## Tuning the density of TiTa2Si6 (C222) through the strain along [010] under uniaxial stress

For TiTa2Si6 (C222), we look for the strain along [010] under uniaxial stress that brings the density to 7.414 g/cm³, allowing a tolerance of 0.008 g/cm³. Each run is a PBE calculation in Quantum ESPRESSO. Keep in mind that runs are possible at -3, -2, -1 and 0 % and at no other settings.

We begin at 0 %, which gives 7.360 g/cm³.

We know that stretching a crystal usually lowers its density. With the current value too low, this points to -2 % as the next setting, and the run there gives 7.467 g/cm³.

By a linear estimate through the last two runs, the target lies near -1.0 %. The run at -1 %, the nearest available setting, gives 7.413 g/cm³.

The result is within the tolerance of the target value, so no further runs are needed. In total the search took three runs.

All runs described above are summarised in the next table, in the order in which they were made.

| strain (%) | density (g/cm³) |
|---|---|
| 0 | 7.360 |
| -2 | 7.467 |
| -1 | 7.413 |